From 12 crystals that contain magnesium, find one with a formation energy of −2.593 eV/atom, to within 0.050 eV/atom. Candidates are calculated singly with r2SCAN in VASP.

Earlier calculations give the following values of mean nearest-neighbour distance for the candidates.

| candidate | structure | mean nearest-neighbour distance (Å) |
|---|---|---|
| MgZnCu2O4 | Pmmm | 2.091 |
| MgZn2Te3 | P-3m1 | 2.890 |
| Mg4WSiO8 | P3m1 | 1.849 |
| MgCd2TeS2 | Cc | 2.549 |
| Mg2TeSe | R-3m | 2.825 |
| MgHgTe2 | Fd-3m | 3.003 |
| Mg4AsBrCl4 | Amm2 | 2.505 |
| Ca2Mg4Bi3Sb | P3m1 | 2.979 |
| Mg3Zn3Se4S2 | Pmn2_1 | 2.430 |
| Mg3Cd2Se2S3 | R3m | 2.485 |
| MgAuPd2 | P4_2/mmc | 2.719 |
| Mg4TeSeS2 | Cm | 2.512 |

Earlier results for crystals that contain magnesium show that those with a larger mean nearest-neighbour distance mostly have a higher formation energy. This guides the choice of the next candidate.

The search begins with MgAuPd2, which gives −0.484 eV/atom.

Above the target: a smaller mean nearest-neighbour distance is needed, and Mg4WSiO8, at 1.849 Å, gives −2.572 eV/atom.

That matches the target of −2.593 eV/atom, and the search stops after two runs.